For Ta2NbVS8 (Pmmm), the goal is a mean nearest-neighbour distance of 2.3558 Å within 0.0020 Å, and the biaxial strain in the (001) plane that gives it is sought through PBEsol calculations in GPAW 26.7.0. The available settings were limited to -3, -2, -1 and 0 %.

The first run, at 0 %, gives 2.3811 Å. It is known that stretching a crystal usually moves its atoms apart. With the current value too high, this points to -2 %, and the result there is 2.3564 Å. Here the target of 2.3558 Å is met within the tolerance, after two runs in total.